### Crystals of space group Pm and their band gaps: finding a match

Let's find which of 9 crystals of space group Pm reaches a band gap of 2.53 eV, within 0.10 eV. The band gap of each candidate comes from PBEsol in Quantum ESPRESSO, one at a time.

The table below lists the formation energy for every candidate, taken from earlier calculations.

| candidate | formation energy (eV/atom) |
|---|---|
| SiGe5Sb8 | 0.30 |
| K2La2Si3CO12 | −2.49 |
| SiGe5N8 | −0.36 |
| NiPtSi2 | −0.65 |
| CaMg7O2F12 | −3.37 |
| Al5GaAs6 | −0.41 |
| NiPt3Si2Ge2 | −0.58 |
| Ga3InAs2P2 | −0.28 |
| YSc6Ga3N10 | −1.43 |

The choice is guided by earlier results for crystals of space group Pm, in which a higher formation energy mostly came with a smaller band gap.

We start with CaMg7O2F12, and its band gap comes out at 5.05 eV. The value is above the target, so we move to YSc6Ga3N10, with its higher formation energy of −1.43 eV/atom. It gives 0.80 eV. A straight line through the last two results puts the target at a formation energy of about −2.22 eV/atom. Of the crystals left, K2La2Si3CO12 comes nearest with −2.49 eV/atom, and it gives 2.53 eV. Since the result is within the tolerance of the target value, this is the crystal we wanted.